Which of 11 crystals of space group Pm-3m has an effective hole mass of 0.48 mₑ, within 0.03 mₑ? To answer this, the effective hole mass is computed for each candidate in turn, with r2SCAN in VASP 6.6.1. The table below lists the band gap of each candidate as obtained in earlier calculations.

```
candidate  band gap (eV)
K3SeF              2.949
Ca3SbN             0.724
SrPb3S4            0.795
Li12Bi3Sb          0.827
K3LiBr4            4.766
Li8Te3O            1.959
Ca3BiCl3           2.162
Ca3PCl3            2.176
Hf3SnO8            1.161
Mg4SeO3            4.061
Cu4Br3Cl           0.420
```

For crystals of space group Pm-3m, a larger band gap has in earlier results usually been accompanied by a larger effective hole mass. The next candidate was selected accordingly. The first candidate is Ca3SbN, with a calculated effective hole mass of 0.21 mₑ. This result is too low, so a crystal with a larger band gap is taken next: Ca3BiCl3, with 2.162 eV. It gives 0.37 mₑ. By a straight line through the last two points, the target corresponds to a band gap of about 3.151 eV. K3SeF, with 2.949 eV, is the closest of the remaining crystals and gives 0.93 mₑ. The straight line through the two latest results indicates a band gap of about 2.317 eV. Among those left, Ca3PCl3, at 2.176 eV, is nearest. It yields 0.48 mₑ. As the result lies within the tolerance, the search ended with this crystal.